## Target formation energy in crystals of 5 elements

Using PBEsol in VASP 6.6.1, the formation energy is calculated for candidates from 10 crystals of 5 elements in turn until one lies within 0.0200 eV/atom of -2.0180 eV/atom.

Earlier calculations provide the volume per atom of all candidates. They are collected in the table below.

\begin{tabular}{lr}
\hline
candidate & volume per atom (Å³) \\
\hline
Al3Ga2InP5N (Cm) & 19.16 \\
Sc4GaInBi2N8 (Cmmm) & 12.54 \\
HfZnGeSnO6 (R3) & 12.05 \\
Ti2Al6Co2NiCu (Pmm2) & 13.28 \\
TlFeNiTeS (C222\_1) & 20.28 \\
Al2Ga3InAs2N4 (P1) & 14.73 \\
Al3Ga2InAsP5 (Cm) & 21.50 \\
Ag3AuHg4Te4I4 (Pm) & 32.78 \\
Al2GaIn5Sb2N6 (Pm) & 16.84 \\
MnFePb4Te2Se4 (P3m1) & 26.01 \\
\hline
\end{tabular}

Earlier results for crystals of 5 elements show that those with a larger volume per atom mostly have a higher formation energy. This guides the choice of the next candidate.

The search starts with MnFePb4Te2Se4, which gives -0.2596 eV/atom. To bring the value down, Sc4GaInBi2N8 is calculated next, with a smaller volume per atom of 12.54 Å³. It yields -0.6955 eV/atom. Since the value is above the target, a crystal with a smaller volume per atom is chosen next. This is HfZnGeSnO6 (12.05 Å³), which gives -2.0151 eV/atom. The value falls inside the tolerance. This is the crystal the search was for.